Search over pressure for a chosen density of states near the Fermi level of KOs2S6 (Fd-3m)

This search looks for the pressure at which the density of states near the Fermi level of KOs2S6 (Fd-3m) hits 0.858 states/eV per atom to within 0.007 states/eV per atom, using PBEsol as implemented in VASP. Keep in mind that the geometries were taken from an r2SCAN relaxation done beforehand. Only 0, 2, 4 and 8 GPa are available as settings for a run.

Starting point: 0 GPa, which gives 0.906 states/eV per atom. The first run sat at one end of the available range and came out too high, so only settings on one side remain. The next run uses 4 GPa and gives 0.826 states/eV per atom. Drawing a straight line through the last two points puts the target near 2.4 GPa. So we go to 2 GPa, which gives 0.862 states/eV per atom. The result lies within the tolerance, and we stop the search at this point.